Tuning the density of WSe2 (P6_3/mmc) through the biaxial strain in the (0001) plane

This search seeks the biaxial strain in the (0001) plane for which the density of WSe2 (P6_3/mmc) equals 9.506 g/cm³ within 0.030 g/cm³. All runs are vdW-DF-C09 calculations in SIESTA. Only the settings -1.2, 0, +1.2 and +2.4 % are available for calculation.

The first run, at 0 %, gives 9.307 g/cm³.

The last result was too low. The relevant physical fact is that stretching a crystal usually lowers its density. Accordingly, -1.2 % was chosen next. This run gave 9.491 g/cm³.

This is within the tolerance. The search is complete.